Target: a band gap of 0.93 eV (tolerance 0.02 eV) for Be2CdHgS4 (P3m1), to be reached by adjusting the strain along [0001] under uniaxial stress. Method WC, code FLEUR. All calculations start from structures previously relaxed with PBEsol. Runs are possible at -1.5, -0.75, 0, +0.75 and +1.5 % only.

The first run, at 0 %, gives 0.86 eV.

This is below the target. One run does not show which way to go, so a second run is made at -0.75 %. It gives 0.93 eV. This matches the target within tolerance. Two runs in total.